Let's find the share of Se replaced by Te at which the lattice parameter b of Hf4Se5S3 (single layer) hits 12.86 Å, within 0.02 Å. We use VASP 6.6.1 with PBE for each run. The settings we can run are 0, 20, 60, 80 and 100 %, and those are the only ones available to us.

First we try 100 %. The result is 13.29 Å. Since the first run sat at one end of the range and its value was already too high, there is only one direction left to go. So we move to 80 %, which gives 13.20 Å. If we draw a straight line through the last two points, it hits the target near 4 %. So we run at 0 %, the closest available setting, and get 12.87 Å. That is within the tolerance, and the search stops after three runs.